## A hunt through crystals of space group P31m that contain nitrogen for a given lattice parameter a

Which of 11 crystals of space group P31m that contain nitrogen has a lattice parameter a of 5.48 Å, within 0.04 Å? We calculate the lattice parameter a for one candidate at a time, with LDA in VASP.

The mean atomic mass of every candidate is already known. The table lists it.

```
candidate,mean atomic mass (u)
In5BN6,55.75
Sc3Al3Ga5BN12,30.97
B6As2PN3,23.97
ScIn5N6,58.59
Sc3Al3In5BN12,40.37
GaIn5N6,60.66
B6AsP2N3,20.31
Al2GaIn3N6,46.02
Ga6AsP2N3,49.77
Al5GaN6,24.06
AlIn5N6,57.09
```

The choice follows a trend seen in earlier results for crystals of space group P31m that contain nitrogen. In these crystals, the lattice parameter a mostly rises with the mean atomic mass. A higher mean atomic mass usually means a larger lattice parameter a.

1. Ga6AsP2N3 comes first. It gives 6.05 Å.
2. The result is above the target. We turn to a crystal with a lower mean atomic mass: Al5GaN6, at 24.06 u. Its result is 5.37 Å.
3. Fitting a straight line to the last two results gives a mean atomic mass of about 28.22 u. So Sc3Al3Ga5BN12 is next, at 30.97 u. Its result is 5.47 Å.

The result is within the tolerance of the target value. This crystal is the answer.